For Ba2HfSe2S2 (I4/mmm), the biaxial strain in the (001) plane giving a maximum zone-centre phonon frequency without LO shift of 296.48 cm⁻¹, to within 4.00 cm⁻¹, was sought through a series of calculations with r2SCAN in the unnamed plane-wave code. At no setting other than -1.2, 0, +1.2 and +2.4 % was a run possible.

A first calculation at 0 % yielded 342.89 cm⁻¹. The result was too high, and by itself it could not show the direction to take. A run at +1.2 % followed and gave 317.70 cm⁻¹. From the last two runs, a linear estimate placed the target at roughly +2.2 %. The nearest setting available was +2.4 %, which gave 293.95 cm⁻¹. This lay within the tolerance, and no further settings were tried.